I want to find the isotropic strain at which the band gap of BaO (rock salt) reaches 1.83 eV, within 0.02 eV, using PBE calculations in the unnamed code. For this, I am restricted to runs at -2.6, -2.2, 0 and +2.21 %.

The first run, at 0 %, gives 2.10 eV. That is too high, and one run does not tell me which way to go, so I made a second run at −2.6 %. It gives 1.82 eV. This is within tolerance, so the search ends after two runs. Interpolated between the runs, the setting for exactly 1.83 eV is about −2.507 %.